The goal is a mean nearest-neighbour distance of 2.7608 Å for NbWTe4 (single layer), give or take 0.0007 Å. The question is what biaxial strain in its plane gets there. We use PBE calculations in the unnamed plane-wave code to find out. Runs were possible at a fixed set of settings only. These were 0, +1, +2 and +3 %.

The search begins at 0 %, with a result of 2.7568 Å. The current value is too low. Here the physics helps, since stretching a crystal usually moves its atoms apart. The next setting is therefore +2 %. It gives 2.7651 Å. A linear estimate puts the target at roughly +1.0 %. We try +1 %, the nearest setting, and get 2.7607 Å. The value is within the tolerance. No further runs are needed.

All of these runs are collected in the table below. They appear in the order they were made.

| strain (%) | mean nearest-neighbour distance (Å) |
|---|---|
| 0 | 2.7568 |
| 2 | 2.7651 |
| 1 | 2.7607 |